### A search among crystals that contain oxygen for a given transverse speed of sound

Among 12 crystals that contain oxygen, a crystal with a transverse speed of sound of 1.530 km/s, within 0.060 km/s, is sought. Each candidate is calculated in turn with SevenNet-l3i5+D3(BJ) using SevenNet 0.13.0. Values of volume per atom for all candidates are available from previous calculations:

```
candidate           volume per atom (Å³)
Na2NbBiO6 (R3)                    12.684
Si2SnO6 (C2)                      13.905
TiSnPb2O6 (P4mm)                  13.396
AlGaCu2O4 (P-3m1)                 10.505
Zn4SiGeO8 (I-4)                   11.951
As2O3 (Fd-3m)                     16.838
ScInO3 (R3m)                      13.028
LaAl2BiO6 (P4/mmm)                10.796
TiSnPb2O6 (P4/mmm)                13.030
Si2GeSnO8 (Cmm2)                   9.318
HfSi2SnO8 (I-4m2)                 10.826
Gd3YSc4O12 (Pm)                   12.464
```

Earlier results for crystals that contain oxygen show that a larger volume per atom mostly comes with a lower transverse speed of sound. This trend guides the choice of candidates.

The calculation for Gd3YSc4O12, chosen first, gives a transverse speed of sound of 3.487 km/s. Since the value exceeds the target, a crystal with a larger volume per atom is chosen next. This is As2O3, at 16.838 Å³, which gives 1.554 km/s. This matches the target within the tolerance, so this crystal is the one sought.